The aim of this part of the work was to locate the share of Fe replaced by Pd for which the net spin moment per atom of FeCoNi (P3m1) equals 1.428 μB within a tolerance of 0.030 μB. The calculations were carried out with PBEsol in Quantum ESPRESSO 7.5. Since runs are possible only at 0, 33.3, 66.7 and 100 %, the answer is restricted to these values.

At 100 %, the initial run gives 0.945 μB.

With the first run at the edge of the range giving too low a value, the search could continue in one direction only, and the run at 66.7 % then gave 1.180 μB.

From a linear estimate through the previous two runs, the target should lie at about 32 %. The closest setting that can be used is 33.3 %, and it gives 1.408 μB.

The result is thus within the tolerance, and the search concluded after three runs in total.